Using PBE in CP2K 2026.2, we look for the biaxial strain in the (0001) plane that brings the in-plane stress of Al5InSb6 (P31m) to 1.1 GPa, with a tolerance of 0.2 GPa. The available settings are limited to -2, -1, +1 and +2 %.

We start at −2 % and get −2.3 GPa.

Our current value is too low, and more stretching needs more tensile stress. The search therefore moves to −1 %, which gives −1.1 GPa.

A straight line through the last two runs reaches the target at about +0.8 %. The nearest setting available is +1 %, which gives 1.0 GPa.

This is close enough to the target, and no further runs are needed.